## Finding the biaxial strain in the (0001) plane that gives Zr2Hf3N5 (R-3m) a target volume per atom

Which biaxial strain in the (0001) plane brings the volume per atom of Zr2Hf3N5 (R-3m) to 11.714 Å³, give or take 0.010 Å³? The answer comes from MACE-MPA-0 calculations in MACE 0.3.16. The data set covers -2.25, -1.5, -0.75 and 0 % and no intermediate settings.

Starting at 0 % gives a value of 11.895 Å³. It is known that stretching a crystal usually gives it more volume. With the current value too high, the next setting is -0.75 %, and it gives 11.805 Å³. A linear estimate from the previous two runs gives about -1.51 %. Next comes -1.5 %, the nearest available setting, with 11.716 Å³. This is within the tolerance, so the search ends here.